## Selecting from crystals of space group P1 that contain sulfur by formation energy

Among 12 crystals of space group P1 that contain sulfur, a crystal with a formation energy of -0.1871 eV/atom, within 0.0200 eV/atom, is sought. The candidates are calculated individually with rVV10 in the unnamed code.

Previous calculations give the following volumes per atom for the candidates.

| candidate | volume per atom (Å³) |
|---|---|
| Ti3Te4S2 | 25.79 |
| Ge4Sn4Te9S3 | 32.40 |
| W3Te4S2 | 24.38 |
| PTeS2 | 29.14 |
| AsTeS2 | 28.50 |
| Ge2SeS | 23.68 |
| Zn5HgS6 | 19.47 |
| Zn2HgS3 | 20.55 |
| ZnHg2S3 | 23.03 |
| W3Te2S4 | 21.54 |
| Si4Sn4Te9S3 | 31.95 |
| SbTeS2 | 28.36 |

The selection is guided by a trend seen in earlier results for crystals of space group P1 that contain sulfur: those with a larger volume per atom tend to have a higher formation energy. The first candidate is W3Te4S2, with a formation energy of -0.2619 eV/atom. Since the value falls short of the target, the next candidate has a larger volume per atom. This is SbTeS2 (28.36 Å³), which yields -0.1738 eV/atom. This candidate satisfies the target within the tolerance, which completes the search after two runs.